We want to find the biaxial strain in the (001) plane that brings the volume per atom of Hf3NbO8 (P-4m2) to 10.94 Å³, with a tolerance of 0.03 Å³, using PBE calculations in the unnamed plane-wave code. Runs are available only at -2, -1, 0, +1 and +2 %, and no intermediate settings may be used.

We begin at 0 % and obtain 11.24 Å³. So far the value is too high. Since stretching a crystal usually gives it more volume, the next setting should lie on the side that corrects this, and we therefore try -1 %, which gives 11.08 Å³. Drawing a straight line through the last two results, we expect the target near -1.9 %. We therefore run at -2 %, the closest setting available, and obtain 10.92 Å³. The result lies within the tolerance, and the search for 10.94 Å³ is complete after three runs.